### Target electron affinity for InAs (zinc blende), varying the thickness of a film with (110) faces

The question is at which thickness of a film with (110) faces the electron affinity of InAs (zinc blende) comes to 3.6 eV, within 0.1 eV. It is settled by r2SCAN+SOC calculations run in the unnamed plane-wave code. The crystal structures had been relaxed with PBE before these calculations. Possible settings: 4.4, 8.8, 13.1 and 17.5 Å only.

At 13.1 Å the result is 4.3 eV. That is too high, and one run does not show which way to go, so a second run is made at 8.8 Å. It gives 4.1 eV. Moving further in the same direction, to 4.4 Å, gives 3.6 eV. Target reached within the tolerance after three runs, so no further runs are needed.